ZrGeO4 (Pmn2_1): reaching a set volume per atom by adjusting biaxial strain in the (100) plane

The question for ZrGeO4 (Pmn2_1) is at which biaxial strain in the (100) plane its volume per atom reaches 11.66 Å³, within 0.03 Å³. I am answering it with PBE calculations in Quantum ESPRESSO. For this question I am limited to the settings -1.5, 0, +1.5 and +3 %, and I cannot place runs between them.

At 0 % I get 11.42 Å³. The value so far was too low. Since stretching a crystal usually gives it more volume, I moved to +3 %, on the side this points to, and obtained 11.88 Å³. On a linear estimate through the last two runs, the target lies at about +1.6 %. I used +1.5 %, the nearest available, and obtained 11.64 Å³. Since this is within the tolerance, no further runs were needed.

The following table gathers the runs discussed above, listed in the sequence in which I performed them.

| strain (%) | volume per atom (Å³) |
|---|---|
| 0 | 11.42 |
| 3 | 11.88 |
| 1.5 | 11.64 |